## Setting the pressure to get the target density for Mg2Sn (antifluorite)

To see where the density of Mg2Sn (antifluorite) comes to 3.652 g/cm³ within 0.007 g/cm³, I varied the pressure and calculated each case with MACE-MPA-0 in MACE 0.3.16. Runs are possible only at 0, 0.5, 1 and 2 GPa.

The first calculation was at 2 GPa. It came out at 3.724 g/cm³. The value so far was too high. Since pressure raises the density, I knew which side to go to, and the next run at 1 GPa gave 3.652 g/cm³. Close enough to the target, so I stopped here.